# The biaxial strain in the (110) plane that gives MgF2 (rutile) a chosen minimum optical phonon frequency

The target is a minimum optical phonon frequency of 84.5 cm⁻¹ for MgF2 (rutile), within 0.7 cm⁻¹. The setting to vary is biaxial strain in the (110) plane. Each run uses PBEsol in the unnamed code. The settings at which a calculation may be performed are restricted to 0, +1, +2 and +3 %.

The first result is 95.5 cm⁻¹. It comes from the run at +2 %. This is too high. One run does not show which way to go. So the second run is at +1 %. It gives 90.7 cm⁻¹. The last two runs give a straight line. That line hits the target at roughly -0.3 %. So the next run is at 0 %. It yields 84.7 cm⁻¹. The target is met within the tolerance. That ends the search after three runs.